### Dependence of the band gap of AlN (wurtzite) on biaxial strain in the (10-10) plane

The question addressed is at which biaxial strain in the (10-10) plane the band gap of AlN (wurtzite) comes to 5.731 eV, within 0.010 eV. It is answered with G0W0@PBE calculations in VASP. All structures had previously been relaxed using PBE. Calculations can be carried out at -1, -0.5, 0, +0.5 and +1 % and at no other settings.

A first run is made at 0 % and gives 5.628 eV.

This is too low, and one run does not show which way to go, so a second run is made at -0.5 %. It gives 5.682 eV.

By linear estimate, the target should be reached at about -0.95 %. The next run is therefore made at -1 %, which gives 5.730 eV.

At -1 %, the value of 5.730 eV lies within the tolerance of the target, and the search is ended after three runs.

All runs described above are listed below in the order in which they were made.

| strain (%) | band gap (eV) |
|---|---|
| 0 | 5.628 |
| -0.5 | 5.682 |
| -1 | 5.730 |